# Matching a required volume per atom within a set of crystals of space group P-3m1

For 10 crystals of space group P-3m1, the aim is to find one with a volume per atom of 28.50 Å³ (tolerance 0.60 Å³). The volume per atom was obtained one candidate at a time, using PBEsol+D4 in VASP 6.6.1.

For each candidate, the mean atomic mass is already available:

\begin{tabular}{lr}
\hline
candidate & mean atomic mass (u) \\
\hline
EuAl2Si2 & 52.42 \\
Al2O3 & 20.39 \\
La2O3 & 65.16 \\
MgAl2C2 & 20.46 \\
Al3Cu2 & 41.61 \\
MnO2 & 28.98 \\
Ge2Sb2Te5 & 114.09 \\
ScTaN & 79.97 \\
Eu2O3 & 70.38 \\
Mg3Sb2 & 63.29 \\
\hline
\end{tabular}

Earlier results for crystals of space group P-3m1 indicate that those with a higher mean atomic mass mostly have a larger volume per atom, and the choice was guided by this.

ScTaN was calculated first and gives 13.62 Å³. As the result is below the target, Ge2Sb2Te5 was chosen next for its higher mean atomic mass (114.09 u). This gives 28.10 Å³. The result lies within tolerance, so this is the crystal being searched for.